# Finding the biaxial strain in the (001) plane that gives NbP (I4_1md) the wanted in-plane stress

At which biaxial strain in the (001) plane does the in-plane stress of NbP (I4_1md) reach -3.69 GPa, within 0.80 GPa? We answered this with calculations using PBEsol in VASP. The available runs are restricted to -2, -1, +1 and +2 %, and intermediate settings were not computed.

Starting at +2 %, we obtain 7.67 GPa. Given that more stretching needs more tensile stress, a value that is too high points toward +1 %, and the run there gave 4.05 GPa. By a linear estimate from the last two results the target lies near -1.1 %, so the next run was at -1 %, the closest available, giving -3.84 GPa. That is close enough to the target, -3.69 GPa, and the search stops here after three runs.